We want to find the biaxial strain in the (001) plane at which ScInN2 (P-4m2) has an effective hole mass of 1.16 mₑ, give or take 0.01 mₑ. The runs use PBEsol in Quantum ESPRESSO. The set of settings that can be run is fixed to -1, -0.5, 0, +0.5 and +1 %.

To begin, we calculate at -1 %. The result is 1.06 mₑ.

With the first run at the end of the range already too low, every remaining candidate lies on one side. The workflow picks 0 % and obtains 1.10 mₑ.

The last two results, joined by a straight line, point to about +1.50 %. Running at the nearest available setting, +1 %, gives 1.16 mₑ.

This meets the target within the tolerance. The search took three runs in total.